For AlNi (P2_13), the thickness of a film with (001) faces giving a work function of 4.360 eV within 0.008 eV is located with PBE calculations in GPAW. Only 4.6, 6.9, 9.3 and 11.6 Å are supported as settings for new runs.

At 11.6 Å, a value of 4.329 eV is obtained. The opening run at the outermost setting gave too low a value. The search was accordingly continued on the only side left, with 9.3 Å, for which 4.357 eV was obtained. With this, 4.360 eV is matched within the tolerance after two runs, and the search is closed.